For Si (P6_3/mmc), the isotropic strain giving a minimum direct gap of 0.78 eV within 0.01 eV is sought by calculation (PBE, the unnamed code). Only the following settings are open for runs: -1.06, 0, +0.92 and +2.72 %.

The first calculation, at 0 %, yields 0.99 eV. Result too high, direction unknown from one point. Run at +0.92 % gives 0.92 eV. A linear estimate gives about +2.76 %. Run at +2.72 %, nearest possible: 0.78 eV. The target was 0.78 eV, and this result is within tolerance. Done.